We asked at which pressure the lattice parameter a of CoRuSi4 (P4/mmm) reaches 3.6708 Å, to within 0.0050 Å, and answered this with r2SCAN calculations in the unnamed code. The setting can take only the values 0, 4, 8 and 16 GPa, and no other values were available for the calculations.

A first run at 0 GPa gives 3.7238 Å. Our value is too high. We know that pressure usually shortens the lattice parameters, so the next setting to try is 8 GPa, and it yields 3.6702 Å. This is within the tolerance, so the search is complete.